# Effect of strain along [110] under uniaxial stress on the mean nearest-neighbour distance of NiAg3 (P4/mmm)

This search finds the strain along [110] under uniaxial stress that brings the mean nearest-neighbour distance of NiAg3 (P4/mmm) to 2.670 Å, with a tolerance of 0.001 Å. All runs were done with PBEsol in VASP. Keep in mind that the calculations are available at -1.5, -1, -0.5 and 0 % and at no other settings.

Run 1 is at -0.5 % and yields 2.674 Å. The current value is too high, and stretching a crystal usually moves its atoms apart. This points to -1.5 % as the next setting. The run gives 2.666 Å. The last two runs suggest, by a straight line, a setting of about -1.00 %. At -1 %, the closest available, the result is 2.670 Å. This is acceptably close to the target of 2.670 Å, so the search is complete.